Finding the share of S replaced by Te at which Ta2PdSe3S3 (single layer) reaches the wanted lattice parameter a

This report tracks a search for the share of S replaced by Te that brings the lattice parameter a of Ta2PdSe3S3 (single layer) to 3.40 Å within 0.01 Å, using PBE in SIESTA. At present, runs can be done only at 0, 33.3, 66.7 and 100 %.

Run 1 at 100 % gives 3.52 Å.

Result of the first run: too high, at the end of the range of settings. The search therefore continues on the one remaining side, with 33.3 %, which gives 3.40 Å. The target, 3.40 Å, is met within tolerance. Search complete.